Calculations with PBE in CP2K were run one candidate at a time to find which of 9 crystals of space group I4/mmm that contain phosphorus gives a density of states near the Fermi level of 0.407 states/eV per atom within 0.008 states/eV per atom.

The table below records the volume per atom of each candidate, as obtained in earlier calculations.

```
candidate  volume per atom (Å³)
CaNi2P2                   14.51
YNi2P2                    14.22
LiMg2P2                   20.64
LaPd2P2                   17.98
CaRu2P2                   16.39
In3Sb2P                   26.87
Ga3Sb2P                   22.68
LiCu2P2                   14.65
Al3Sb2P                   21.70
```

Previous results for crystals of space group I4/mmm that contain phosphorus had shown that a larger volume per atom was mostly accompanied by a higher density of states near the Fermi level, and the next pick was based on this.

Run one was done for Ga3Sb2P and gave 0.484 states/eV per atom. Too high. The next candidate, LiMg2P2, had a smaller volume per atom (20.64 Å³) and gave 0.377 states/eV per atom. The last two results, joined by a straight line, indicated a volume per atom of roughly 21.21 Å³. The next candidate was Al3Sb2P (21.70 Å³), giving 0.455 states/eV per atom. The search ended without a match. Based on the results so far and the rule that guided the search, the wanted crystal was expected to have a volume per atom between 20.64 Å³ and 21.70 Å³, but none of the untried candidates fell in that range. The closest result was that of LiMg2P2, at 0.377 states/eV per atom.